We determine the strain along [110] under uniaxial stress at which AlIn6As7 (I-4m2) has a volume per atom of 28.541 Å³. The tolerance is 0.020 Å³. Calculations use SevenNet-0 as implemented in SevenNet. Calculations are available only at -4.5, -3, -1.5 and 0 %.

The initial setting is 0 %. It yields 28.665 Å³.

The current result is too high. It is known that stretching a crystal usually gives it more volume. This points to -1.5 %, which yields 28.541 Å³.

This agrees with the target within the tolerance, and the search ends.